**Selection of a crystal with a specified bulk modulus from crystals of space group P3m1**

The question addressed was which of 11 crystals of space group P3m1 attains a bulk modulus of 185.4 GPa, within 3.0 GPa. The bulk modulus was calculated successively for single candidates, using EAM with LAMMPS 22 Jul 2025.

The table below gives the volume per atom of each candidate, as obtained in earlier calculations.

\begin{tabular}{lr}
\hline
candidate & volume per atom (Å³) \\
\hline
Al2NiCuPt & 14.637 \\
FeCoPd & 12.695 \\
TiCu & 15.266 \\
Ti2Ta & 17.855 \\
Fe3CoPt2 & 12.548 \\
Fe3NiPdPt & 12.114 \\
Co5CuPt2 & 12.032 \\
Fe2Co5Ni3 & 11.121 \\
CoNiPd & 12.551 \\
Co3Ni4Cu & 11.143 \\
Co3NiPt & 12.723 \\
\hline
\end{tabular}

The selection is guided by earlier results for crystals of space group P3m1, in which a larger volume per atom mostly went with a lower bulk modulus.

The calculations began with Co3NiPt, whose bulk modulus came out as 181.3 GPa. Since the last result was too low, a candidate with a smaller volume per atom was taken. For Fe3CoPt2 (12.548 Å³), 173.4 GPa was obtained. Against expectation, the value for Fe3CoPt2 lies further from the target. Evidently the volume per atom does not determine the outcome alone. The search was continued. A result below the target was obtained, so Co5CuPt2 was selected, having a smaller volume per atom of 12.032 Å³. The calculation gave 187.4 GPa. The target of 185.4 GPa is thus met within the tolerance, and the search is concluded after three runs.